## Screening crystals of three elements for a given formation energy

Among 14 crystals of three elements, which one comes to a formation energy of -0.36 eV/atom, within 0.05 eV/atom? To find out, HSE06 calculations are run in VASP, one crystal at a time.

The table below collects the mean nearest-neighbour distance for every candidate, as found in earlier calculations.

| candidate | mean nearest-neighbour distance (Å) |
|---|---|
| AlIn6Sb7 (R3) | 2.775 |
| Ga2GeSe (I-42d) | 2.466 |
| AlAgS2 (I-42d) | 2.338 |
| Ga3Sb2As5 (Imm2) | 2.486 |
| InAuTe2 (I-42d) | 2.765 |
| Be4Te3Se (P-4m2) | 2.371 |
| ScAgS2 (I-42d) | 2.483 |
| HfPb2Se4 (I4/mmm) | 2.669 |
| InSbF6 (R-3) | 2.036 |
| CdGeP2 (I-42d) | 2.392 |
| CdPbP2 (I-42d) | 2.588 |
| SrBi2S6 (P-31m) | 2.646 |
| ScCuS2 (R-3m) | 2.253 |
| NaBeBi (P6_3/mmc) | 2.772 |

Among crystals of three elements, a larger mean nearest-neighbour distance has mostly gone with a higher formation energy in earlier results. The search uses this to pick candidates.

We start with ScAgS2. Its formation energy comes out as -1.28 eV/atom. Since the value lies below the target, we take AlIn6Sb7, whose mean nearest-neighbour distance is larger at 2.775 Å. Its result is -0.23 eV/atom. Through the last two results a straight line suggests a mean nearest-neighbour distance near 2.739 Å. InAuTe2, at 2.765 Å, is the nearest of the remaining candidates and gives -0.33 eV/atom. That matches the target -0.36 eV/atom within the tolerance, and the search ends after three runs.